**Finding a crystal with a chosen effective electron mass among crystals that contain selenium**

The task is to find, among 9 crystals that contain selenium, a crystal with an effective electron mass of 0.15 mₑ give or take 0.02 mₑ. We work through the candidates one by one, using r2SCAN+rVV10 in VASP. All calculations start from crystal structures relaxed with r2SCAN+D3(BJ). Earlier calculations provide the minimum direct gap of every candidate, as listed here.

```
candidate,minimum direct gap (eV)
Hf2Se3S (Pm),1.059
AgSbP2Se6 (C2),1.365
In2TeSe (Cm),0.672
WSe3 (P4/ncc),0.582
Mo3TeSeS4 (Cm),1.503
BiSbTeSe2 (R3m),0.771
Mo4Se7S (Cm),1.473
Ga7InSe8 (P3m1),1.226
Hf2Sn2Se5S3 (Cm),1.440
```

For crystals that contain selenium, earlier results point to a simple trend: the minimum direct gap and the effective electron mass tend to rise together, so a larger minimum direct gap mostly means a larger effective electron mass. That trend guides our choice.

Our first calculation is for Mo3TeSeS4, with a result of 0.63 mₑ. We are too high, which points to a crystal with a smaller minimum direct gap. With 0.771 eV, BiSbTeSe2 fits, and it gives 0.15 mₑ. With that, this crystal meets the target of 0.15 mₑ, and no further candidates need checking.